We want the biaxial strain in the (001) plane at which the volume per atom of Ni3PtSi3Ge (Pm) comes to 13.352 Å³, give or take 0.010 Å³. Calculations with PBE in GPAW 26.7.0 should tell us. The choice is restricted to the settings we can actually run, which are -0.8, 0, +0.8 and +1.6 %.

The first run, at 0 %, gives 13.450 Å³. So far the result is too high. We know that stretching a crystal usually gives it more volume, so that points to −0.8 % as the next setting. It gives 13.351 Å³. That is inside the tolerance, so the search stops here after two runs.